Among 11 crystals that contain gold, we seek an effective electron mass of 0.57 mₑ, allowing a deviation of 0.04 mₑ. Calculations with PBE in VASP 6.6.1 proceed one candidate at a time.

For each candidate, the band gap is already known from previous calculations. The table collects these values.

| candidate | structure | band gap (eV) |
|---|---|---|
| LiAuO | I4/mmm | 1.00 |
| CsAu3SbCl | P3m1 | 0.74 |
| CsAu3S2 | P-3m1 | 2.36 |
| CsCuAuCl3 | Ama2 | 1.12 |
| NbAu3Se2S2 | Cmm2 | 0.43 |
| Rb2LiAu3 | P-3m1 | 0.30 |
| KLi2AuO2 | Ama2 | 1.57 |
| AlAuSe2 | P6_3/mmc | 0.90 |
| Cs2CdAu4S4 | Ibam | 2.10 |
| RbAu3O2 | P-3m1 | 1.82 |
| RbNaAu6S4 | Cm | 1.06 |

For crystals that contain gold, previous results indicate that band gap and effective electron mass mostly rise together, so that a larger band gap points to a larger effective electron mass. This serves as a guide in the search. A first calculation, for RbAu3O2, returns 1.29 mₑ. The value lies above the target. We therefore choose CsAu3SbCl, with a smaller band gap of 0.74 eV, and obtain 0.21 mₑ. From a linear estimate through the last two points, the target requires a band gap near 1.10 eV. The nearest remaining candidate is CsCuAuCl3, at 1.12 eV, which gives 1.12 mₑ. A linear estimate from the last two results places the target near a band gap of 0.89 eV. We take AlAuSe2, the closest of those left at 0.90 eV, and obtain 0.14 mₑ. The last two results, joined by a straight line, point to a band gap of about 1.00 eV. Of the candidates left, LiAuO (1.00 eV) comes closest, and its calculation returns 0.55 mₑ. Here the result agrees with the target of 0.57 mₑ, which identifies this crystal as the one sought.